### Screening crystals of space group R3m by maximum zone-centre phonon frequency without LO shift

Using UPET with PET-OMAD-S, candidates from 15 crystals of space group R3m are calculated one by one until the maximum zone-centre phonon frequency without LO shift matches 945 cm⁻¹ within 20 cm⁻¹.

Before starting, look at the mean nearest-neighbour distance of the candidates, which earlier calculations provide:

| candidate | mean nearest-neighbour distance (Å) |
|---|---|
| TaNb2WC4 | 2.1937 |
| Ga3In2As2P3 | 2.4244 |
| Al5B2As7 | 2.2907 |
| Ga4SbP3 | 2.3812 |
| HfTaVC2 | 2.1473 |
| GeSnTeS | 2.7926 |
| YSc3Ga3N7 | 2.1961 |
| Mg2Zn3SeS4 | 2.3548 |
| Ga3InSb4 | 2.6649 |
| InBSb2 | 2.4209 |
| BePb3SeS3 | 2.5270 |
| BaSr2TiCrO8 | 1.8917 |
| AlIn4N5 | 2.0733 |
| Al3In2As5 | 2.4894 |
| HfVCN | 2.1347 |

In earlier results for crystals of space group R3m, crystals with a larger mean nearest-neighbour distance mostly show a lower maximum zone-centre phonon frequency without LO shift. That is the rule used here to select candidates.

As a first candidate, Al5B2As7 gives 618 cm⁻¹.

With the value below the target, BaSr2TiCrO8 is chosen for its smaller mean nearest-neighbour distance of 1.8917 Å. It yields 955 cm⁻¹.

Since the result lies within the tolerance, the search is over and this crystal is the one sought.